This memo records a search for the share of Zn replaced by Ga at which MgZn2O3 (Cm) has a maximum gap near the Fermi level of 1.300 eV, within 0.020 eV, using PBEsol in Quantum ESPRESSO. Runs are available only at the following settings: 0, 8.33, 12.5 and 25 %.

At 25 %, the first result is 0.982 eV. First run at an extreme setting: value too low. Remaining settings are all on one side. Next run: 12.5 %, result 1.225 eV. The last two runs, joined by a straight line, give an estimate of about 8.6 %. The next run is at 8.33 %, the nearest setting available, and gives 1.293 eV. 1.293 eV at 8.33 % is within tolerance. The search is complete.